**Searching crystals that contain iodine for a chosen band gap**

Goal: among 12 crystals that contain iodine, find one whose band gap is 2.97 eV within 0.08 eV. Method: r2SCAN calculations in GPAW 26.7.0, one candidate after another.

Each candidate's formation energy is known from earlier calculations. The values are:

| candidate | formation energy (eV/atom) |
|---|---|
| Cs3SbAsI9 (P3m1) | -1.1523 |
| Rb2SnI6 (P2_1/c) | -1.1945 |
| MgZnPI (Pmm2) | -0.6984 |
| Cs2ZrI3Br3 (R3m) | -1.8512 |
| CsICl2 (R-3m) | -1.3749 |
| Cs2AgBiI2Br4 (I4/mmm) | -1.3302 |
| Ca4IBr7 (Cm) | -2.3738 |
| CsGeIBr2 (Amm2) | -1.2712 |
| Na2HgI4 (P-42m) | -1.1035 |
| NaPbI3 (cubic perovskite) | -0.9669 |
| Sr2I2O (Cmmm) | -2.2619 |
| Ca2PI (R-3m) | -1.7005 |

Earlier results for crystals that contain iodine show that those with a higher formation energy mostly have a smaller band gap. This rule guides the choice of the next candidate. The first candidate is CsGeIBr2. Its band gap comes out as 1.03 eV. This is too low, so the next candidate should have a lower formation energy. We take Sr2I2O, whose formation energy is -2.2619 eV/atom. It gives 2.94 eV. No further crystals need to be checked, because this result is within the tolerance. This crystal is the one that was looked for.